**Dependence of the mean nearest-neighbour distance of BN (P6_3/mmc) on strain along [1-100] under uniaxial stress**

The question addressed here is at which strain along [1-100] under uniaxial stress the mean nearest-neighbour distance of BN (P6_3/mmc) reaches 1.4544 Å, within 0.0010 Å. It is answered by GFN1-xTB calculations in tblite. Calculations can be carried out only at -1.5, 0, +1.5 and +3 %.

The search begins at -1.5 %, where the value is 1.4318 Å. The current value is too low. It is known that stretching a crystal usually moves its atoms apart. The search therefore moves to 0 %, which yields 1.4462 Å. A straight line through the last two runs reaches the target at about +0.9 %. The nearest available setting, +1.5 %, gives 1.4503 Å. The straight line through the two most recent results meets the target at roughly +3.0 %. At +3 %, the nearest setting that can be used, the calculation gives 1.4545 Å. Since this is within the tolerance, the search terminates here, having required four runs.

A complete record of the runs described above, in the order in which they were made, is given in the following table.

| strain (%) | mean nearest-neighbour distance (Å) |
|---|---|
| -1.5 | 1.4318 |
| 0 | 1.4462 |
| 1.5 | 1.4503 |
| 3 | 1.4545 |